We require a crystal, from 12 crystals of space group P-6m2, whose electronic permittivity is 3.35 (tolerance 0.20). Each candidate is calculated in turn with VASP at the PBEsol level. For each candidate, the band gap from previous calculations is tabulated below.

```
candidate	band gap (eV)
SnSiO4	2.77
NaSrCO3F	3.55
Sc3AlN4	0.89
HfSiO4	4.89
CsRbMg2I3Br3	3.34
Al2CO	1.79
ZrSiO4	4.98
CaPbO2	1.43
SrCaO2	3.00
Sc2CuAgO4	1.99
ScAlBi2O6	1.15
Cs2Mg2I3Br3	3.48
```

For crystals of space group P-6m2, previous results indicate that the electronic permittivity is mostly lower where the band gap is larger. The choice of the next candidate follows this trend.

We began with CaPbO2, which gives 6.51.

Being too high, this points towards a larger band gap. The candidate NaSrCO3F, with a band gap of 3.55 eV, gives 2.31.

The last two results, joined by a straight line, point to a band gap of about 3.03 eV. SrCaO2, with 3.00 eV, is the closest remaining candidate and gives 4.00.

The straight line through the two latest results meets the target at a band gap of about 3.21 eV. Among the remaining crystals CsRbMg2I3Br3, with 3.34 eV, is closest, and its result is 3.41.

This crystal meets the requirement, and no further candidates need checking.